Locating the pressure at which YAlO3 (R-3) reaches a target lattice parameter a

For YAlO3 (R-3), we search for the pressure that brings the lattice parameter a to 5.1873 Å within 0.0030 Å. Each run is a PBEsol calculation in VASP 6.6.1. For this question the available settings are 0, 2, 4 and 8 GPa. Intermediate values cannot be run.

We start at 0 GPa and obtain 5.2063 Å.

The result so far is too high, and pressure usually shortens the lattice parameters. On that basis the search continues with 4 GPa, which returns 5.1737 Å.

A linear estimate from the last two runs puts the target near 2.3 GPa. We run at 2 GPa, the closest setting available, and get 5.1893 Å.

The result lies within the tolerance, which completes the search after three runs.